Biaxial strain in the (001) plane as a means of fixing the mean nearest-neighbour distance of W4Te5Se3 (Pm)

This experiment determines, with PBE+D3(BJ) in GPAW 26.7.0, the biaxial strain in the (001) plane at which W4Te5Se3 (Pm) has a mean nearest-neighbour distance within 0.0005 Å of 2.6500 Å. Only the settings 0, +0.5, +1 and +1.5 % are available for the calculations.

An initial run at +0.5 % returns 2.6536 Å. The current result is too high. It is known that stretching a crystal usually moves its atoms apart, so the search moves to 0 %, where the value is 2.6503 Å. This is within the tolerance, and the search ends.